Sought here is a crystal among 11 crystals of space group C222 with a formation energy of -3.3326 eV/atom, within 0.1000 eV/atom. Values come from PBEsol in SIESTA, one candidate at a time. Known values of the mean nearest-neighbour distance, from earlier calculations, for each candidate:

```
candidate,mean nearest-neighbour distance (Å)
InAlSb2,2.87
Zr3TiO8,2.01
In8NiAu,2.70
CoNiSn8,2.68
In8CdPt,2.79
W2MoGe6,2.65
Hf2GeO6,1.83
HfTi3O8,1.94
In8CuAu,2.76
In8AuSb,2.87
NbW2Si6,2.55
```

Guiding the choice is a trend from earlier results for crystals of space group C222: those with a larger mean nearest-neighbour distance mostly have a higher formation energy.

For In8AuSb, the first candidate, the formation energy is -0.0435 eV/atom. With the value too high, HfTi3O8 is tried next for its smaller mean nearest-neighbour distance of 1.94 Å. Result: -3.3068 eV/atom. The search ends here, after two runs: this crystal meets the target, -3.3326 eV/atom.